The question is which pressure gives ZrGeO4 (P-4m2) a volume per atom of 10.23 Å³, allowing 0.03 Å³. It is settled by PBEsol calculations in VASP 6.6.1. Of all possible settings, only 0, 3, 6 and 12 GPa are covered by calculations.

Starting at 0 GPa yields 10.55 Å³. Given that pressure lowers the volume per atom, and that the present result is too high, the search continues with 3 GPa. The value there is 10.37 Å³. Drawing a straight line through the two latest results puts the target near 5.3 GPa. At 6 GPa, the nearest setting, the result is 10.21 Å³. The search is complete after three runs, since the result lies within the tolerance.